Looking through films that contain phosphorus for a set value of ionisation energy

Which of these 9 films that contain phosphorus reaches an ionisation energy of 5.684 eV, within 0.040 eV? We find out by running r2SCAN in the unnamed plane-wave code on one candidate after another. For the structures, we relied on a prior relaxation with PBE. We start from known values. Earlier calculations give the following band gaps:

| candidate | crystal structure | film | band gap (eV) |
|---|---|---|---|
| Ga5AsP4(11-20) | R3m | 7.9 Å | 1.495 |
| Al3InSb2P2(010) | Cm | 4.2 Å | 2.002 |
| Ga3InP4(11-20) | P3m1 | 9.9 Å | 1.770 |
| Ga5InAs3P3(10-10) | P31m | 6.0 Å | 1.229 |
| Cs4PBr(11-20) | R-3m | 15.6 Å | 0.192 |
| GaIn4P5(11-20) | R3m | 8.3 Å | 1.640 |
| Li3PSe2S2(100) | P-42_1m | 12.3 Å | 2.247 |
| Ga6Sb3AsP2(10-10) | P31m | 12.5 Å | 0.854 |
| In5AsP4(100) | Imm2 | 6.4 Å | 0.923 |

Earlier results for films that contain phosphorus show that those with a larger band gap mostly have a higher ionisation energy. We use this to guide the choice.

We begin with In5AsP4(100), which gives 5.369 eV. Too low, so we move to a larger band gap and try Ga5AsP4(11-20) (1.495 eV), which gives 5.533 eV. A straight line through the last two results puts the target at a band gap of about 2.022 eV. Of those left, Al3InSb2P2(010) comes nearest (2.002 eV), and it gives 5.631 eV. The value is too low. Going to a larger band gap, the next candidate is Li3PSe2S2(100) at 2.247 eV, giving 6.208 eV. Let's close this search. Our rule and the runs so far tell us the right crystal should sit between 2.002 eV and 2.247 eV in band gap. There is no remaining candidate in that interval. Of everything we computed, Al3InSb2P2(010) came closest, with 5.631 eV.